Question: which of 12 crystals that contain silver reaches an elastic constant C33 of 47.6 GPa, within 5.0 GPa? Candidates are taken one by one and calculated with SevenNet-l3i5 in SevenNet. For each candidate, the volume per atom is already available from earlier work. The table lists them.

```json
[
  {"candidate": "Al2Cu2Ag", "structure": "R3m", "volume per atom (Å³)": 14.554},
  {"candidate": "Al4CuAg", "structure": "P4/mmm", "volume per atom (Å³)": 17.894},
  {"candidate": "LiAg2AsO4", "structure": "I-42m", "volume per atom (Å³)": 13.925},
  {"candidate": "CsAg3O2", "structure": "P-3m1", "volume per atom (Å³)": 26.170},
  {"candidate": "Ag2BC2", "structure": "I4/mmm", "volume per atom (Å³)": 12.756},
  {"candidate": "Al4CoAg", "structure": "R-3m", "volume per atom (Å³)": 17.208},
  {"candidate": "Ag3W", "structure": "I4/mmm", "volume per atom (Å³)": 17.445},
  {"candidate": "ErYAg6", "structure": "R-3m", "volume per atom (Å³)": 20.827},
  {"candidate": "LiTaNbAgO6", "structure": "R3", "volume per atom (Å³)": 12.065},
  {"candidate": "Al2CoAg", "structure": "P4/mmm", "volume per atom (Å³)": 14.057},
  {"candidate": "Zr4Ti4Ag3Au", "structure": "I4mm", "volume per atom (Å³)": 19.397},
  {"candidate": "InAgO", "structure": "P4/mmm", "volume per atom (Å³)": 17.372}
]
```

For crystals that contain silver, earlier results suggest that volume per atom and elastic constant C33 move in opposite directions: a larger volume per atom usually means a lower elastic constant C33. This is how the candidates are chosen.

For Al2CoAg, the first candidate, the result is 135.4 GPa. Too high, so a larger volume per atom is wanted next. ErYAg6, with 20.827 Å³, gives 86.8 GPa. Through the last two results a straight line suggests a volume per atom near 26.288 Å³. CsAg3O2, at 26.170 Å³, is the nearest of the remaining candidates and gives 18.1 GPa. The runs are finished, with no crystal reaching the target. The search rule and the results collected so far suggest a volume per atom between 20.827 Å³ and 26.170 Å³. Among the candidates not yet tried, none falls between these two values. The best result came from CsAg3O2, at 18.1 GPa.